The target is a Debye temperature of 294.9 K, within 20.0 K, among 15 crystals that contain nitrogen. The Debye temperature is obtained for one candidate at a time from PET-OMAD-S calculations in UPET.

The known mean atomic masses of the candidates are listed in the table below.

| candidate | mean atomic mass (u) |
|---|---|
| Sc6AlN7 (R-3m) | 28 |
| Al2Ga3InN6 (Cm) | 38 |
| HfSi4GeN8 (R3m) | 34 |
| HfW2Mo3N6 (P-3m1) | 77 |
| AlGaSbN (Pmm2) | 58 |
| LaSc6AlN8 (C2/m) | 34 |
| Mg4Si2GeSnN8 (P1) | 29 |
| AlWCN (P3m1) | 59 |
| AlIn2As2N (Cm) | 70 |
| Sc2AlIn2N5 (R-3m) | 42 |
| Mg2SiGeN4 (Pc) | 26 |
| Ta3NbCN3 (Cm) | 86 |
| GaAlN2 (Cm) | 31 |
| Zr3Si2GeN8 (Pm) | 37 |
| Y6ScGaN8 (P2/m) | 48 |

In earlier results for crystals that contain nitrogen, the mean atomic mass and the Debye temperature mostly move in opposite directions: a higher mean atomic mass goes with a lower Debye temperature. This is used to select candidates.

The first crystal calculated is Al2Ga3InN6, with the result 603.8 K. With the value too high, AlIn2As2N is chosen next for its higher mean atomic mass of 70 u. Its result is 302.4 K. The result matches the target of 294.9 K, so this is the crystal that was looked for.